A band gap to order: picking from crystals that contain lithium

To find which of 11 crystals that contain lithium reaches a band gap of 1.5 eV, to within 0.1 eV, the candidates go through MS2 calculations in VASP 6.6.1 one at a time.

The following table lists the volume per atom of the candidates, known from earlier calculations.

| candidate | structure | volume per atom (Å³) |
|---|---|---|
| LiRuPb2 | Heusler | 18.8 |
| Li2PbBiN | P4mm | 18.8 |
| Li3P | P6_3/mmc | 14.1 |
| Li3N | P6_3/mmc | 8.2 |
| Li2SnN2 | P-3m1 | 9.9 |
| Li2TaAsO6 | P4/m | 10.2 |
| BaLiAs | P6_3/mmc | 26.9 |
| LiTa2AgO6 | R3 | 11.5 |
| BaLiSb | P6_3/mmc | 31.5 |
| Li2MgSn | Heusler | 18.2 |
| BaLiBi | P6_3/mmc | 32.9 |

Earlier results for crystals that contain lithium show that those with a larger volume per atom mostly have a smaller band gap. This guides the choice of the next candidate.

1. We begin with BaLiSb. Its band gap comes out as 0.9 eV.
2. That is too low, so the next candidate should have a smaller volume per atom: BaLiAs, at 26.9 Å³. It gives 1.2 eV.
3. The value is below the target, so the next choice is LiRuPb2, with a smaller volume per atom of 18.8 Å³, and it gives 0.0 eV.
4. Contrary to the rule of thumb, LiRuPb2 lands further from the target, a sign that volume per atom alone does not decide the outcome. We go on. Since the result is too low, the search turns to Li3N, whose volume per atom is smaller at 8.2 Å³. Its result is 1.5 eV.

That matches the target of 1.5 eV within the tolerance, so the search ends with this crystal.